Among 12 crystals of space group P4/nmm, a crystal with a minimum direct gap of 4.21 eV is sought, with a tolerance of 0.20 eV. Each candidate is calculated in turn, using WC in GPAW.

Earlier calculations provide the mean nearest-neighbour distance of the candidates. The following table summarises them.

| candidate | mean nearest-neighbour distance (Å) |
|---|---|
| BaIF | 2.97 |
| KMgBi | 3.21 |
| KMgP | 2.88 |
| KCaBi | 3.32 |
| BaBrF | 2.89 |
| SrIF | 2.79 |
| NaMgSb | 2.98 |
| SrClF | 2.67 |
| KMgAs | 2.96 |
| SrBrF | 2.73 |
| WO3 | 1.82 |
| KMgSb | 3.14 |

For crystals of space group P4/nmm, earlier results link mean nearest-neighbour distance and minimum direct gap. Those with a larger mean nearest-neighbour distance mostly have a smaller minimum direct gap. This relation guides the choice.

The first calculation is for SrBrF. It yields a minimum direct gap of 5.05 eV. Since the result is too high, KMgP is chosen next for its larger mean nearest-neighbour distance of 2.88 Å. It yields 1.81 eV. A straight line through the last two results puts the target at a mean nearest-neighbour distance of about 2.77 Å. Of the crystals left, SrIF comes nearest (2.79 Å) and gives 4.33 eV. This crystal is therefore the one that was sought.